Screening crystals of four elements for a chosen formation energy

Out of 12 crystals of four elements, which one has a formation energy of -0.63 eV/atom within 0.10 eV/atom? Candidates are calculated one at a time with MACE-MPA-0 in MACE to answer this.

For each candidate, the mean nearest-neighbour distance is known from previous calculations and is shown below.

```
candidate,mean nearest-neighbour distance (Å)
ZrHfSi2S8 (I-4m2),2.2128
FeCoNiPd (Pmmm),2.5841
KLaTi2O6 (I-42m),2.1009
Pt2Ir2Si3Ge (Pm),2.4359
Sc2ZrPbO6 (R32),2.0752
Y2ScTiO6 (I4/m),2.0638
Ga5InAs2N4 (Cm),2.0752
BaSrSn2S6 (Imm2),2.6660
Co5Pd3SiGe3 (P3m1),2.4223
Lu2SiGeO7 (Cm),1.7824
K2GaInS4 (I-4),2.5506
Sr2HfTaO6 (P4/mcc),2.1702
```

In earlier results for crystals of four elements, those with a larger mean nearest-neighbour distance have mostly had a higher formation energy as well, and this guides the choice here. Sc2ZrPbO6 was calculated first and gives a formation energy of -2.93 eV/atom. The result is too low, so a crystal whose mean nearest-neighbour distance is larger comes next. That is FeCoNiPd (2.5841 Å), which gives -0.01 eV/atom. The last two results, joined by a straight line, suggest a mean nearest-neighbour distance of about 2.4760 Å. That makes Pt2Ir2Si3Ge the next choice, with 2.4359 Å, and it returns -0.64 eV/atom. This is the crystal we were looking for, so the search stops here.